Finding a crystal with a given density of states near the Fermi level among crystals that contain indium

This page records a search among 8 crystals that contain indium for a density of states near the Fermi level of 0.299 states/eV per atom, with a tolerance of 0.020 states/eV per atom. Each candidate is calculated in turn with WC+SOC in Elk. For the structures, we used geometries relaxed with PBEsol.

We already have the mean atomic mass for all the candidates. It is given in the table below.

```json
[
  {"candidate": "InPt3 (Cu3Au type)", "mean atomic mass (u)": 175.01},
  {"candidate": "LiInPtSn (F-43m)", "mean atomic mass (u)": 108.89},
  {"candidate": "Li2InAg (Heusler)", "mean atomic mass (u)": 59.14},
  {"candidate": "LiInSn (half-Heusler)", "mean atomic mass (u)": 80.16},
  {"candidate": "In2Au (antifluorite)", "mean atomic mass (u)": 142.20},
  {"candidate": "InTe (rock salt)", "mean atomic mass (u)": 121.21},
  {"candidate": "LiInGe (half-Heusler)", "mean atomic mass (u)": 64.80},
  {"candidate": "ZnIn (CsCl type)", "mean atomic mass (u)": 90.10}
]
```

The choice is guided by earlier results for crystals that contain indium, in which candidates with a higher mean atomic mass mostly have a higher density of states near the Fermi level.

Starting with LiInGe, the result is 0.046 states/eV per atom. The result is too low. Choosing a higher mean atomic mass, we take LiInPtSn, whose mean atomic mass is 108.89 u, and get 0.279 states/eV per atom. That matches the target of 0.299 states/eV per atom, and the search stops after two runs.